The question here is at which share of Te replaced by S the electron affinity of Bi2Te3 (single layer) reaches 5.05 eV, within 0.04 eV, and we answer it with PBE calculations in GPAW 26.7.0. We're limited here, because the only settings available for a run are 0, 50, 83.3 and 100 %.

First we try 83.3 %. That gives 5.29 eV. We're too high, and we need a second point to see the trend, so we run at 0 %. The result is 4.50 eV. Following a straight line through the last two results lands us near 58 %. Running at the closest setting, 50 %, we get 5.07 eV. That is within the tolerance of the target, so the search stops here.